# Screening of crystals of four elements for a target mean nearest-neighbour distance

Which of 12 crystals of four elements has a mean nearest-neighbour distance of 2.590 Å, within 0.020 Å, is examined here with PET-OMAD-S in UPET, the mean nearest-neighbour distance being calculated for one candidate at a time. The mean atomic mass is already known for each candidate and is listed in the following table.

```
candidate	structure	mean atomic mass (u)
Na8PtIrO8	P4/m	39
ScTaAlAs	Pmmn	82
Cd2AgCCl	P4/mmm	76
ZrTaNb2N4	R-3m	64
Si2SnPbS6	R3	57
NaLaZn2Ag2	Cm	85
V2BiSbO8	P422	47
Be2HgTe2Se	I-4m2	92
Mg7HgTe2Se6	Amm2	69
Al4AsPS3	P-6m2	34
AlGaAsN	P-6m2	46
RbGaCuAs2	P-4m2	74
```

Earlier results for crystals of four elements show that those with a higher mean atomic mass mostly have a larger mean nearest-neighbour distance. This trend was used to guide the choice of candidates.

The search is begun with RbGaCuAs2, giving 2.663 Å.

This result is too high, so a crystal with a lower mean atomic mass is taken next: Mg7HgTe2Se6, with a mean atomic mass of 69 u. It gives 2.603 Å.

This crystal is therefore the one that was sought, and the search was concluded after two runs.